**The band gap of crystals of space group R3m and selection of a candidate with the target value**

Among 10 crystals of space group R3m, the one with a band gap of 1.4 eV, within 0.1 eV, was sought. The band gap was calculated for one candidate at a time at the PBE0 level with VASP 6.6.1. The atomic positions and cell parameters had been optimized with PBEsol before these calculations were performed.

The mean atomic mass of each candidate, which is already known, is listed in the following table.

```json
[
  {"candidate": "ScZnGaO4", "mean atomic mass (u)": 34.9},
  {"candidate": "Cd2TeSe", "mean atomic mass (u)": 107.8},
  {"candidate": "Mg2Zn2TeSe3", "mean atomic mass (u)": 68.0},
  {"candidate": "Al2Ga3P4N", "mean atomic mass (u)": 40.1},
  {"candidate": "BaSr2Zr2Nb2O12", "mean atomic mass (u)": 45.9},
  {"candidate": "TiSi3O8", "mean atomic mass (u)": 21.7},
  {"candidate": "Mg3CdSiSnO8", "mean atomic mass (u)": 32.9},
  {"candidate": "Al2GaIn2As5", "mean atomic mass (u)": 72.8},
  {"candidate": "Ga5SbAs4", "mean atomic mass (u)": 77.0},
  {"candidate": "AlIn4P5", "mean atomic mass (u)": 64.1}
]
```

Candidates were selected with the help of earlier results for crystals of space group R3m, which show that a higher mean atomic mass mostly coincides with a smaller band gap.

The search was started with ScZnGaO4, giving 4.9 eV. The result lay above the target. Accordingly, a candidate with a higher mean atomic mass was selected, namely Ga5SbAs4 (77.0 u), which gave 1.2 eV. A straight line through the last two results put the target at a mean atomic mass of about 74.7 u. Of the candidates left, Al2GaIn2As5 came nearest, at 72.8 u, and gave 1.7 eV. The search was ended without a match after three runs. From the results obtained and the rule used to guide the search, the wanted crystal would be expected to have a mean atomic mass between 72.8 u and 77.0 u, but none of the untried candidates falls within this interval. The closest value was found for Ga5SbAs4, at 1.2 eV.